Finding a crystal with a given minimum direct gap among crystals with the rock-salt structure

We want a crystal among 15 crystals with the rock-salt structure whose minimum direct gap is 4.1 eV to within 0.3 eV. Each candidate is calculated separately with PBE in FLEUR MaX-R8.1. All structures were taken from an earlier relaxation with LDA.

Known values of mean atomic mass for all candidates:

```
candidate  mean atomic mass (u)
RbF                       52.23
PbS                      119.63
InN                       64.41
AgCl                      71.66
PbSe                     143.09
CaO                       28.04
NaF                       20.99
KF                        29.05
SrS                       59.84
PbTe                     167.40
ZnO                       40.69
CdS                       72.23
MgO                       20.15
SrO                       51.81
LiF                       12.97
```

The choice follows a trend from earlier results for crystals with the rock-salt structure: where the mean atomic mass is higher, the minimum direct gap is mostly smaller.

LiF is calculated first and gives 10.0 eV. To bring the value down, the next choice has a higher mean atomic mass: PbS, with 119.63 u, giving 0.2 eV. By a linear estimate, the target corresponds to a mean atomic mass of about 77.18 u. The next candidate is CdS, nearest at 72.23 u, which gives 2.2 eV. A straight line through the two latest results reaches the target at a mean atomic mass near 27.20 u. CaO has the closest mean atomic mass of the remaining crystals, 28.04 u, and yields 4.0 eV. This crystal is the match, and the search concludes.